We look for the biaxial strain in the (0001) plane at which Zn2SiSnO6 (R3) has a mean nearest-neighbour distance of 1.9009 Å. A deviation of up to 0.0010 Å is accepted. Each run is a MACE-MPA-0+D3(BJ) calculation with MACE 0.3.16. Runs can be done at 0, +1, +2 and +3 % and nowhere else. Any answer has to come from one of these settings.

The search begins at 0 %, with a result of 1.8856 Å. So far the result is too low. From physics, stretching a crystal usually moves its atoms apart. The next setting is chosen on the side this points to. +2 % gives 1.9011 Å. That is within the tolerance of the target. The search ends here.